The task is to find the strain along [0001] under uniaxial stress for which the minimum direct gap of Sb2TeSe2 (R-3m) equals 0.912 eV, allowing 0.010 eV. Runs are done with TASK in VASP 6.6.1. Before these runs the structures were relaxed with a different method, HSE06+D3. Only -2, -1, 0, +1 and +2 % can be run, and nothing else is available.

Began at 0 % and got 1.011 eV. Too high so far, and one run does not show which way to move. Second run at -1 %: 0.959 eV. From a linear estimate the target lies at about -1.9 %. The run at -2 %, as near as is available, gives 0.912 eV. That meets the target of 0.912 eV within tolerance. No further runs needed.